At which biaxial strain in the (001) plane does ZnSnO3 (P2/c) attain a maximum zone-centre phonon frequency without LO shift of 663.24 cm⁻¹, within 1.00 cm⁻¹? The question was addressed by a series of PBE calculations in the unnamed plane-wave code. The runs are restricted to the settings -3, -2, -1 and 0 %.

Starting at -2 % gave 671.55 cm⁻¹.

Being above the target, this value calls for a second run to show which way to go. At -3 %, 675.12 cm⁻¹ was obtained.

From a straight line through the last two points, the target is expected at approximately +0.3 %, so the nearest available setting, 0 %, was used next, giving 650.87 cm⁻¹.

Since the target is bracketed by the runs at -2 % and 0 %, the next run was placed at -1 %, giving 663.57 cm⁻¹.

This lies within the tolerance, and the search was completed.

An exact value of 663.24 cm⁻¹ would be expected at approximately -0.97 %, by interpolation between the runs.